I tried to determine the biaxial strain in the (110) plane at which BaMnAu2 (P4/mmm) reaches a Fermi velocity of 4.854 ×10⁵ m/s, allowing a deviation of 0.005 ×10⁵ m/s. All runs were done with PBEsol in GPAW. Runs were possible only at -1, -0.5, 0, +0.5 and +1 %, so I had to choose from these values.

I started at 0 % and got 4.815 ×10⁵ m/s. The value was below the target, but with only one run I did not know in which direction to change the setting. I therefore tried −0.5 % next and got 4.833 ×10⁵ m/s. The straight line through the two most recent points meets the target at about −1.08 %, so I chose −1 % as the nearest possible setting. This gave 4.852 ×10⁵ m/s. Because this result is within the tolerance of the target, I did not need any further runs.